**Reaching a chosen volume per atom in Cd4Te3Se (Cm) by adjusting biaxial strain in the (100) plane**

At which biaxial strain in the (100) plane does the volume per atom of Cd4Te3Se (Cm) reach 34.062 Å³, within 0.100 Å³? To answer this, calculations with PW91 in SIESTA are run at several settings. A run is possible at each of -2.4, -1.2, 0, +1.2 and +2.4 %, and these are the only settings we can use.

A first calculation at -2.4 % returns 33.611 Å³.

The result up to this point is too low. It is known that stretching a crystal usually gives it more volume, so the setting has to be shifted accordingly, and with 0 % the calculation gives 34.596 Å³.

A straight line through the last two runs reaches the target at about -1.3 %. The nearest available setting is -1.2 %, and there the result is 34.106 Å³.

The result is close enough to the target value of 34.062 Å³ to fall within the tolerance, and the search is complete after three runs.